Target for this search: a band gap of 1.58 eV for CdSnO3 (R32), within 0.01 eV, set by choosing the biaxial strain in the (11-20) plane. The runs are done with HSE06@PBE in GPAW 26.7.0. As input, the calculations used structures previously relaxed with PBE. Runs are possible only at the following settings: 0, +1, +2 and +3 %.

At 0 %, the first result is 1.84 eV. Starting from an end setting gave a result that is too high. The search therefore proceeds in the one direction left open, to +1 %, where the result is 1.78 eV. The last change moved toward the target without reaching it, and +2 %, further on, gives 1.70 eV. A straight line through the last two runs reaches the target at about +3.5 %. The nearest available setting is +3 %, which gives 1.58 eV. The search is complete after four runs, since the value meets the tolerance.